Selecting from crystals that contain antimony by band gap

The question here is which of 10 crystals that contain antimony has a band gap of 1.91 eV, within 0.08 eV. The band gap is calculated for one candidate at a time with B3LYP in PySCF. Structural relaxation was carried out earlier with PBEsol, and the relaxed structures served as input for these calculations.

The table below gives the mean atomic mass of each candidate, which is available before the search begins.

```
candidate,structure,mean atomic mass (u)
LiSbS2,P-3m1,48.21
GaAlSb2,P3m1,85.06
InSb,zinc blende,118.29
B4SbP3,P-43m,32.24
B4Sb3P,P-43m,54.94
B2SbP,P-4m2,43.59
PbSb2Te4,I-4m2,137.30
Al3SbAsP,P3m1,51.43
KCdSb,P4/nmm,91.09
Bi3Sb,R3m,187.17
```

For crystals that contain antimony, a higher mean atomic mass has mostly been found together with a smaller band gap in earlier results. The search uses this to decide which candidate to calculate next. Beginning with PbSb2Te4, the workflow obtains a band gap of 0.00 eV. With the last result too low, B2SbP is chosen next for its lower mean atomic mass of 43.59 u. Its calculation gives 1.93 eV. The result matches the target of 1.91 eV within the tolerance, so the search stops with this crystal.